**Finding the strain along a shortest lattice vector under uniaxial stress that gives CoCl2 (single layer) a target mean nearest-neighbour distance**

The task is to find the strain along a shortest lattice vector under uniaxial stress at which CoCl2 (single layer) has a mean nearest-neighbour distance of 2.4100 Å, within 0.0010 Å. Calculations with SevenNet-0 in SevenNet 0.13.0 provide the answer. You can run the calculation only at 0, +1, +2 and +4 %.

A first calculation at 0 % gives 2.4379 Å. The first value is too high, and the setting behind it already lies at the edge of the range. The remaining candidates all lie on one side, and +2 % comes next. It yields 2.4240 Å. A straight line through the last two runs reaches the target at about +4.0 %. The nearest available setting is +4 %, which gives 2.4098 Å. The value is within the tolerance, and the search ends after three runs.